A search of crystals of space group Pmm2 that contain arsenic for a target minimum optical phonon frequency

We wish to identify which of 11 crystals of space group Pmm2 that contain arsenic comes within 1.00 cm⁻¹ of a minimum optical phonon frequency of 41.16 cm⁻¹. Each candidate is calculated separately in the unnamed code with r2SCAN.

Before we begin, it is helpful to see the mean nearest-neighbour distance of each candidate. The values in the table come from earlier calculations.

| candidate | mean nearest-neighbour distance (Å) |
|---|---|
| Al3GaAsP3 | 2.38 |
| AlGaSbAs | 2.53 |
| Ga4BiSbAs2 | 2.54 |
| TaWAs2 | 2.58 |
| AlTlAsP | 2.47 |
| GaIn5AsP5 | 2.53 |
| Al5GaAs6 | 2.46 |
| Ga4SbAs2P | 2.43 |
| Al5InAs6 | 2.47 |
| In3As2P | 2.60 |
| Ga2In2Sb3As | 2.66 |

Among crystals of space group Pmm2 that contain arsenic, a larger mean nearest-neighbour distance has mostly gone together with a lower minimum optical phonon frequency in earlier results. This helps us decide which candidate to try next.

The first candidate is In3As2P, with a calculated minimum optical phonon frequency of 42.44 cm⁻¹. This is too high, so we next choose a crystal with a larger mean nearest-neighbour distance: Ga2In2Sb3As, whose mean nearest-neighbour distance is 2.66 Å. It gives 41.47 cm⁻¹. Since the value lies within the tolerance, this is the crystal we set out to find. In total the search required two runs.